Finding the strain along [001] under uniaxial stress that gives WMo2 (Fmmm) a wanted density

At which strain along [001] under uniaxial stress does the density of WMo2 (Fmmm) reach 12.82 g/cm³, within 0.01 g/cm³? We answer this with PET-OMat-S calculations in UPET. Only the settings 0, +1.5, +3 and +4.5 % are available for runs.

A first run at +1.5 % gives 12.98 g/cm³.

The value is too high. Since stretching a crystal usually lowers its density, the next setting to try is +4.5 %, which gives 12.82 g/cm³.

This meets the target within the tolerance, and the search ends.